We look for the biaxial strain in the (11-20) plane that brings the volume per atom of Ga2SbAs (R3m) to 27.236 Å³, allowing a deviation of 0.050 Å³. Each run uses PET-OMat-S in UPET. Runs are possible at 0, +0.8, +1.6 and +2.4 % and at no other setting.

At 0 %, the first calculation gives 26.908 Å³. The value so far is too low. Since stretching a crystal usually gives it more volume, the next setting to try is +1.6 %, which gives 27.561 Å³. From a straight line through the two latest points, the target should be near +0.80 %. At +0.8 %, the nearest possible setting, we get 27.233 Å³. The search is therefore complete after three runs, with the result within the tolerance.